### Adjusting the strain along [110] under uniaxial stress to reach a wanted volume per atom in GaBAs2 (P-4m2)

We want the strain along [110] under uniaxial stress at which GaBAs2 (P-4m2) has a volume per atom of 17.738 Å³. A deviation of up to 0.010 Å³ is acceptable. The calculations use PBEsol in VASP. Only the settings -3.6, -2.4, -1.2 and 0 % are available for the calculations.

At 0 %, the calculation gives 17.832 Å³.
Physics helps here: stretching a crystal usually gives it more volume. The current value is too high. So we move to -2.4 %. Its result is 17.649 Å³.
The linear estimate is -1.2 %. Of the available settings, -1.2 % is nearest. It yields 17.738 Å³.
The result agrees with the target 17.738 Å³ within the tolerance. We stop after three runs.